**Crystals of space group Pnma screened by volume per atom**

One candidate at a time, rev-vdW-DF2 calculations in VASP 6.6.1 give the volume per atom of 10 crystals of space group Pnma until one reaches 27.3 Å³, within 0.6 Å³.

Each candidate comes with a known mean atomic mass, as follows:

```
candidate  mean atomic mass (u)
MoO3                       36.0
MoS3                       48.0
MoSe3                      83.2
GePbO2                     78.0
BiSeCl                    107.8
SnI2                      124.2
GeSnO2                     55.8
AsPO4                      28.3
MgGeO2                     32.2
LiCoPO4                    23.0
```

Among crystals of space group Pnma, those with a higher mean atomic mass mostly have a larger volume per atom, according to earlier results. The choice follows that.

GeSnO2 comes first, with a volume per atom of 16.6 Å³. Too low. A crystal with a higher mean atomic mass comes next: BiSeCl, at 107.8 u. It gives 28.0 Å³. Above target, so MoSe3 is chosen for its lower mean atomic mass of 83.2 u. It yields 25.8 Å³. No match was found. Given the rule that guided the search and the values found so far, the mean atomic mass of the wanted crystal should fall between 83.2 u and 107.8 u. Every untried candidate lies outside that range. The nearest value came from BiSeCl, at 28.0 Å³.